### Dependence of the mean nearest-neighbour distance of FeCo4Ni3 (P3m1) on shear strain between [11-20] and [1-100]

At which shear strain between [11-20] and [1-100] does the mean nearest-neighbour distance of FeCo4Ni3 (P3m1) come to 2.3939 Å, within 0.0020 Å? This is determined from PBEsol calculations carried out in VASP 6.6.1. Calculations can be carried out only at 0, +1.8, +3.6 and +5.4 %.

The first run, at 0 %, gives 2.4346 Å. The search began at an extreme of the available settings. The value obtained there was too high, which leaves only settings on one side. Of these, +1.8 % is taken next and gives 2.4274 Å. Since the last step moved towards the target without reaching it, the setting is advanced further, to +5.4 %, where the value is 2.3947 Å. Since this is within the tolerance, the search terminates here, having required three runs.